Selection of a crystal by transverse speed of sound from crystals that contain hafnium

Calculations with PET-OMAD-S in UPET were made for one candidate after another, to find among 11 crystals that contain hafnium one with a transverse speed of sound of 3.641 km/s within 0.070 km/s. Each candidate was listed with its mean atomic mass, which was known beforehand.

```
candidate	mean atomic mass (u)
HfNbSi4 (F222)	64
Zr3HfNi4Sn4 (P-43m)	97
Hf2SiGe (Pmmm)	114
Zr2HfSi3N8 (P1)	40
Hf6Al2CN (C2/m)	115
HfSi4GeN8 (R3m)	34
HfTiN2 (Pmmn)	64
Hf4Si3GeS4 (I-42m)	83
Sr6HfO8 (Fm-3m)	55
ZrHf2CN2 (P3m1)	81
HfTiNbC3 (I4mm)	59
```

The choice of candidates followed earlier results for crystals that contain hafnium, in which a higher mean atomic mass mostly came with a lower transverse speed of sound.

1. The first candidate was Zr3HfNi4Sn4, with a transverse speed of sound of 2.845 km/s.
2. This was too low, so a crystal with a lower mean atomic mass came next: ZrHf2CN2, with 81 u. It gave 3.677 km/s.

The search ended with ZrHf2CN2, whose result of 3.677 km/s met the target. In total, two runs were made.